This entry tracks a search for the biaxial strain in the (110) plane that brings the mean nearest-neighbour distance of Nd2NiO4 (I4/mmm) to 2.1379 Å, within 0.0010 Å, using PBEsol calculations in VASP 6.6.1. Bear in mind that we can only look at -2, -1, 0, +1 and +2 %, since those are the settings for which runs can be done here.

A first calculation at 0 % yields 2.1246 Å.

The value so far is too low. Since stretching a crystal usually moves its atoms apart, the next setting to try is +1 %, which gives 2.1306 Å.

From the last two runs, a linear estimate places the target at about +2.2 %. At +2 %, the closest available setting, the result is 2.1374 Å.

The search is finished: the result lies within the tolerance, reached in three runs.

Each run discussed above appears in the table below, in the order it was performed.

```
strain (%)	mean nearest-neighbour distance (Å)
0	2.1246
1	2.1306
2	2.1374
```